Screening crystals of space group Pm for a chosen density

The task: find which of 14 crystals of space group Pm reaches a density of 4.27 g/cm³, within 0.09 g/cm³, calculating one candidate at a time with PET-MAD-S 1.6 in UPET. Known values of mean atomic mass for the candidates:

```
candidate     mean atomic mass (u)
HfPt3Si4                       110
In4SbAs2N                       93
AlGa7Sb4As4                     81
YScAlInN4                       41
Ga4As2PN                        59
ScGe4Bi3Te10                   124
Ge4Te3Se                        94
ZrSi3Ge4                        58
Al2GaBN4                        24
Al2Ga2As2PN                     49
AlGa2InSb3As                    90
Si8GeC3                         28
Sb4Te4SeS                      111
AlIn2AsN4                       48
```

For crystals of space group Pm, earlier results link a higher mean atomic mass to a higher density in most cases, which guides the choice of candidate.

The search starts with AlIn2AsN4: 5.75 g/cm³.

This is above the target. A candidate with a lower mean atomic mass should help, and Al2GaBN4 has one, at 24 u. Its result is 4.20 g/cm³.

This crystal is the one looked for, found after two runs.